This search looked among 14 crystals of space group Cm for one with a density of 2.1 g/cm³, within 0.2 g/cm³, calculating one candidate after another with PBE in the unnamed plane-wave code.

The mean atomic mass of each candidate was already known and is listed below.

```
candidate	mean atomic mass (u)
Sn4SeS3	81
SiP5	30
CdHg5Te6	157
C	12
Ga3AlN4	37
Sc3Al5N8	24
Mg5Se	33
Sc5Al11N16	23
Al4As3	48
TaBi3O7	84
In5Bi7Te5Se7	134
AlIn2B2As	59
MgS	28
RbP2N2	35
```

The choice was guided by earlier results for crystals of space group Cm, in which a higher mean atomic mass mostly went with a higher density.

Mg5Se came first and gave a density of 2.4 g/cm³. Too high, so the search moved to a lower mean atomic mass, choosing MgS at 28 u. It gave 2.0 g/cm³. Its result matched 2.1 g/cm³ within the tolerance, which made it the crystal looked for.